### Which of the crystals that contain rhodium meets the Debye temperature requirement

The task is to find which of 15 crystals that contain rhodium has a Debye temperature of 420.03 K, within 10.00 K. We calculate the Debye temperature one candidate at a time with PET-OMat-S in UPET. We already know the volume per atom of each candidate from earlier calculations, listed here.

```
candidate            volume per atom (Å³)
AlNiRhRu (F-43m)                   13.101
PtRhPb4 (I422)                     23.741
LaYRh6Sn4 (P6/mmm)                 20.125
FePdRh2 (P4mm)                     13.996
VRh3 (Cu3Au type)                  13.722
ScFeRh (Imma)                      15.504
CoRh (NiAs type)                   12.737
CuRhSbAs (P3m1)                    18.227
Ti2RhRu (P4/mmm)                   14.767
Mn4FeRh7Si4 (P-43m)                13.069
TiNbAl3RhRu4 (Amm2)                14.389
NiCuRh (Imm2)                      12.393
Ni3Rh5 (Cmm2)                      12.959
NiRh5 (P-6m2)                      13.661
Ti2CuRh (P4mm)                     14.708
```

Within crystals that contain rhodium, a larger volume per atom mostly means a lower Debye temperature, as earlier results show. This trend steers the selection. The search begins with Ti2CuRh. Its Debye temperature comes out at 377.04 K. The result falls short of the target. We move to a smaller volume per atom and take AlNiRhRu (13.101 Å³), which yields 423.59 K. AlNiRhRu meets the target with 423.59 K, after two runs.